# Reaching a target lattice parameter b in AsS (C2/c) by varying the pressure

Goal: a lattice parameter b of 8.5269 Å for AsS (C2/c), within 0.0200 Å, by choosing the pressure. Method: rev-vdW-DF2, run in Quantum ESPRESSO. Runs are available only at 0, 1.5, 3 and 4.5 GPa.

The search starts at 0 GPa, which gives 8.7330 Å.

At this point the value is too high. A known fact helps here: pressure usually shortens the lattice parameters. It points the search toward 3 GPa. The value for 3 GPa is 8.4190 Å.

Draw a straight line through the last two results. It meets the target near 2.0 GPa. We run the nearest setting, 1.5 GPa, and get 8.5327 Å.

The target was 8.5269 Å. This result lies within the tolerance, so we stop after three runs.